Take HfSiC2 (P-4m2). Which biaxial strain in the (001) plane gives it an in-plane stress of -2.841 GPa, to within 0.600 GPa? We'll find out by running r2SCAN in VASP. Runs are possible at -2, -1, +1 and +2 %. That's the full list.

Let's begin at +1 %. We get 2.755 GPa. So far the value is too high. We know that more stretching needs more tensile stress. So the next setting is -2 %. It gives -5.910 GPa. Draw a straight line through the last two runs. It hits the target at about -0.9 %. The nearest setting we can use is -1 %. There we get -2.875 GPa. Close enough to -2.841 GPa. We can stop.